**Finding the strain along [010] under uniaxial stress at which NbW (Cmmm) reaches a set density**

At which strain along [010] under uniaxial stress does the density of NbW (Cmmm) reach 13.954 g/cm³, within 0.005 g/cm³? PBEsol calculations in the unnamed plane-wave code answer this. Only the settings -1.5, -0.75, 0, +0.75 and +1.5 % can be computed.

Run one, at -1.5 %: 14.036 g/cm³.

So far the result is too high. Because stretching a crystal usually lowers its density, the search moves to -0.75 %. The result there is 14.012 g/cm³.

By a linear estimate the target lies at about +1.06 %. The run at +0.75 %, the nearest setting, gives 13.957 g/cm³.

The result lies close enough to 13.954 g/cm³, within the tolerance, and the search is complete.

All runs described above are listed below in the order they were made.

```
strain (%)  density (g/cm³)
-1.5                 14.036
-0.75                14.012
0.75                 13.957
```